This search goes through 9 crystals of 5 elements for an effective hole mass of 1.364 mₑ, within 0.060 mₑ. GLLB-SC calculations in GPAW treat one candidate at a time. Structures had been relaxed with PBE before these calculations. Below is the band gap for each candidate, as found in earlier calculations.

```
candidate       structure  band gap (eV)
MgSnPb4Se4S2         P2/m            0.5
MgSnPb4Se2S4           Pm            0.6
HfSiGe2N4O2            P1            4.9
MgZnSiGeN4             P1            4.5
NaZrTiBiO6             Cm            4.9
Mg3Zn2CdHg2Te8         C2            1.8
Zn3Cd3TeSe3S2        P31m            1.7
Mg3Zn3TeSe3S2        P31m            2.9
Zn3Pb3TeSe3S2        P31m            1.9
```

The choice is guided by earlier results for crystals of 5 elements: where the band gap is larger, the effective hole mass is mostly larger as well. First: Mg3Zn3TeSe3S2. Result: 0.451 mₑ. Since the value is too low, HfSiGe2N4O2 is tried next for its larger band gap of 4.9 eV. It gives 4.193 mₑ. Since the value is too high, MgZnSiGeN4 is tried next for its smaller band gap of 4.5 eV. It gives 1.400 mₑ. That matches 1.364 mₑ within the tolerance. The search stops after three runs.